At which biaxial strain in the (001) plane does the volume per atom of BaTiO3 (P4mm) reach 12.731 Å³, within 0.010 Å³? Calculations with PET-OMAD-S in UPET 0.3.1 are used to find it. Only the settings -1.5, -0.75, 0, +0.75 and +1.5 % are available for runs.

At +1.5 %, the result is 12.881 Å³.

The result so far is too high, and stretching a crystal usually gives it more volume. This points to 0 %. Result: 12.736 Å³.

That meets the target of 12.731 Å³. Search complete.